Determination of the strain along [11-20] under uniaxial stress required for a target uniaxial stress in Ba2PCl (R-3m)

The aim was to identify the strain along [11-20] under uniaxial stress at which Ba2PCl (R-3m) has a uniaxial stress of −0.4 GPa, within 0.1 GPa. To this end, PBEsol calculations were carried out with Quantum ESPRESSO. The search is limited to the values -1.6, -0.8, +0.8 and +1.6 %, at which calculations can be performed.

A first run at +0.8 % gave 0.4 GPa. The value obtained so far was too high. Since more stretching needs more tensile stress, the search moved to −1.6 %, which gave −0.7 GPa. The target is reached at about −0.95 % according to a straight line through the last two results. At −0.8 %, the closest available setting, −0.4 GPa was found. This is within the tolerance, and the search was therefore ended.